Search for a target maximum zone-centre phonon frequency without LO shift among crystals that contain titanium

Which of 9 crystals that contain titanium has a maximum zone-centre phonon frequency without LO shift of 316.68 cm⁻¹, within 20.00 cm⁻¹? The maximum zone-centre phonon frequency without LO shift is calculated for one candidate at a time with PBE in the unnamed plane-wave code.

Each candidate's mean atomic mass, known in advance, is given below.

| candidate | structure | mean atomic mass (u) |
|---|---|---|
| HfTi3O8 | Immm | 37.5 |
| YTiSi | P4/nmm | 55.0 |
| TiAlRh | P3m1 | 59.3 |
| TiAs | rock salt | 61.4 |
| TiTaN2 | R-3m | 64.2 |
| TiNbAl2Ru4 | R-3m | 74.9 |
| SrTi2SnO6 | I-42m | 39.8 |
| Lu4Ti3O12 | R-3 | 54.5 |
| Zr2HfTiO8 | Immm | 44.7 |

Among crystals that contain titanium, a higher mean atomic mass has mostly gone with a lower maximum zone-centre phonon frequency without LO shift in earlier results. The choice of candidates follows this rule.

For SrTi2SnO6, the first candidate, the maximum zone-centre phonon frequency without LO shift comes out as 772.60 cm⁻¹. To lower the result, TiTaN2, with a higher mean atomic mass of 64.2 u, is calculated next: 536.33 cm⁻¹. The value is too high. TiNbAl2Ru4 is calculated next, because its mean atomic mass of 74.9 u is higher. The result is 310.21 cm⁻¹. It is thus the crystal sought, found after three runs.